The question here is which pressure brings the mean nearest-neighbour distance of Ga2O3 (C2/m) to 1.8833 Å, with a tolerance of 0.0010 Å. The runs were done with PBE in VASP. The set of possible settings is limited to 0, 1.5, 3 and 6 GPa.

The search begins with a run at 0 GPa, which gives 1.8898 Å. So far the result is too high, and pressure usually brings the atoms closer together. That points to 1.5 GPa as the next setting. It gives 1.8854 Å. The last step went the right way but not far enough, so we go further, to 3 GPa. It gives 1.8804 Å. Neither 1.5 GPa nor 3 GPa gives a result within the tolerance, although the target of 1.8833 Å lies between them and no setting lies between the two. Of these, 1.5 GPa is closest, with 1.8854 Å. Drawing a straight line between the two results, the target would be reached at about 2.1 GPa.